At which biaxial strain in the (001) plane does the band gap of TiS3 (P2_1/m) reach 1.74 eV, within 0.03 eV? Calculations with PBE0 in VASP answer this. Before these calculations, the structures had been relaxed with PBE+D3(BJ). Only the values -1, 0, +1 and +2 % can be sampled in the calculations.

A first run at 0 % yields 1.81 eV. The value is too high. A second run, at +1 %, is needed to see which way to go. It gives 1.87 eV. From a straight line through the last two points, the target lies at about -1.2 %. The run at -1 % gives 1.68 eV. No setting meets the target. The settings -1 % and 0 % are neighbours, and the target of 1.74 eV lies between their results. Neither result is within the tolerance. The closest is -1 %, with 1.68 eV. A straight line between the two results reaches the target at about -0.5 %.